### Finding the biaxial strain in the (010) plane that gives Cd2Ag3BiO6 (C2/m) a chosen density

The aim here is a density of 7.780 g/cm³ for Cd2Ag3BiO6 (C2/m), to within 0.009 g/cm³, by adjusting the biaxial strain in the (010) plane. Each trial is a calculation with LDA in CP2K 2026.2. Only the following settings can be computed: -3, -2, -1 and 0 %.

Starting at 0 %, the calculation returns 7.721 g/cm³. The value so far is too low. Since stretching a crystal usually lowers its density, the next setting to try is -2 %, on the side this points to. It gives 7.843 g/cm³.

A linear estimate from the last two runs puts the target near -1.0 %. The nearest setting we can use is -1 %, and it yields 7.783 g/cm³. With this, the target of 7.780 g/cm³ is met within the tolerance, and no further runs are needed.

The following table gathers the runs from the account above, from first to last.

```
strain (%)  density (g/cm³)
0                     7.721
-2                    7.843
-1                    7.783
```